# The share of Sb replaced by Sn at which RuSb2 (Pnnm) attains a prescribed lattice parameter c

At which share of Sb replaced by Sn does RuSb2 (Pnnm) reach a lattice parameter c of 3.2234 Å, within 0.0003 Å? This is answered with PBE calculations in VASP. Only the settings 0, 6.25, 12.5 and 25 % are available for calculation.

The first run, at 12.5 %, gives 3.2189 Å. The value lies too low. To find which way to go, the next run is at 6.25 %, and it gives 3.2225 Å.

The last step moved toward the target without reaching it. Going further, the run at 0 % gives 3.2233 Å. The deviation from 3.2234 Å is within the tolerance. In total, the search took three runs.